## Effect of biaxial strain in the (001) plane on the strain normal to the plane of Ba3TiAl2O8 (Cm)

Sought here is the biaxial strain in the (001) plane at which Ba3TiAl2O8 (Cm) attains a strain normal to the plane of 0.631 %, within 0.100 %, as calculated with PBEsol in GPAW 26.7.0. Runs are restricted to -1, -0.5, +0.5 and +1 %, and no intermediate settings can be computed.

With the first setting, −1 %, the value is 1.140 %.

So far the value is too high. Since a crystal that is stretched in a plane usually gets thinner across it, the next setting lies on the side that corrects this, and +0.5 % gives −0.527 %.

Drawing a straight line through the last two results puts the target near −0.54 %, so the next run is at −0.5 %. It gives 0.564 %.

Since the result falls within the tolerance of the target, the search ends.

Below, the runs appear in the sequence in which they were carried out.

```
strain (%)  normal strain (%)
−1                      1.140
0.5                    −0.527
−0.5                    0.564
```